The question for Si3GeO8 (Immm) is which biaxial strain in the (010) plane gives a mean nearest-neighbour distance of 1.8041 Å within 0.0020 Å. Runs with PET-OMat-S in UPET settle it. We can run the calculation at -1.5, 0, +1.5 and +3 %, but not at any other setting.

We start at 0 % and obtain 1.7871 Å. The value so far is too low. Since stretching a crystal usually moves its atoms apart, the next run moves to +1.5 %. It gives 1.8030 Å. With this, the target is met and the search is complete.